Target: an in-plane stress of 1.064 GPa for TaSe2 (R-3m), within 0.300 GPa. Setting varied: biaxial strain in the (0001) plane. Method: r2SCAN+D3(BJ) in VASP 6.6.1. The data set covers -1.6, -0.8, +0.8 and +1.6 % and no other settings.

Run 1 is at −0.8 %. The result is −1.329 GPa.

The current value is too low. The next setting is +0.8 %, because more stretching needs more tensile stress. The result is 1.242 GPa.

This matches the target of 1.064 GPa within the tolerance. The search stops after two runs.

The runs can be interpolated. This puts exactly 1.064 GPa at about +0.689 %.